The aim is the biaxial strain in the (0001) plane giving Be3Cd3Se5S (P3m1) a minimum direct gap of 0.57 eV, within 0.03 eV, found by PBE calculations in VASP 6.6.1. The computed data cover only the settings -4.5, -3, -1.5 and 0 %.

At 0 % the result is 0.94 eV. A value above the target at the outermost setting leaves settings on one side only. The next, -1.5 %, yields 0.78 eV. By a straight line through the two latest runs, the target lies at about -3.5 %, so -3 % is next, giving 0.58 eV. The result matches the target of 0.57 eV within the tolerance, so the search ends after three runs.